The question was which of 10 crystals that contain tin came to a band gap of 1.244 eV, within 0.100 eV. Candidates were calculated one after the other with LDA in Quantum ESPRESSO. Structures used here came from an earlier relaxation with PBE. Known beforehand, the mean atomic mass of each candidate is listed below.

| candidate | mean atomic mass (u) |
|---|---|
| ZrSnPb2O6 (P4mm) | 72.0 |
| NiCuAgSn (F-43m) | 87.2 |
| Cu3Ag3Sn2 (Pm) | 94.0 |
| Si2GeSnO8 (C2) | 31.3 |
| ZrHfGeSnO8 (I-4) | 49.1 |
| Cr3SnN (Pm-3m) | 57.7 |
| Sr2SnPbO6 (C2/m) | 59.7 |
| HfSn3O8 (P2/m) | 55.2 |
| CuAuSn2 (P-3m1) | 124.5 |
| SnO2 (R32) | 50.2 |

For crystals that contain tin, earlier results showed mean atomic mass and band gap moving in opposite directions: where the mean atomic mass was higher, the band gap was mostly smaller. The candidates were chosen accordingly. The search began with Sr2SnPbO6. Result: 0.789 eV. Below target, so the search went to SnO2, whose mean atomic mass of 50.2 u is lower. Result: 1.921 eV. Linear estimate from the last two results: target at a mean atomic mass of about 55.9 u. Closest remaining candidate was HfSn3O8 (55.2 u). Result: 1.226 eV. With 1.226 eV, HfSn3O8 was close enough to 1.244 eV. The search ended after three runs.